**Selecting from crystals that contain selenium by band gap**

Which of 9 crystals that contain selenium has a band gap of 0.42 eV, within 0.04 eV? The band gap is calculated with revPBE+D3(BJ) in GPAW, one candidate at a time.

Each candidate's formation energy is known from earlier calculations and appears in the following table.

```
candidate,structure,formation energy (eV/atom)
MgCdSe2,I-42d,-0.854
Al4SeS3,P3m1,-0.837
In4SeS3,P3m1,-0.589
Ga2TeSe,R3m,-0.402
Al2SeS,P-6m2,-0.755
GaInSe2,R3m,-0.493
Ga2SeS,P-6m2,-0.652
In2SeS,P-6m2,-0.549
Ga4SeS3,P3m1,-0.704
```

For crystals that contain selenium, earlier results show that the band gap is mostly smaller when the formation energy is higher, so the next candidate is chosen with that in mind.

First up is MgCdSe2, with a result of 1.81 eV. That is too high, so a crystal with a higher formation energy comes next: Ga2TeSe, with -0.402 eV/atom. It gives 0.34 eV. The value falls short, so the next candidate has a lower formation energy: GaInSe2 (-0.493 eV/atom), giving 0.42 eV. Its result matches the target of 0.42 eV within the tolerance, and the search stops after three runs.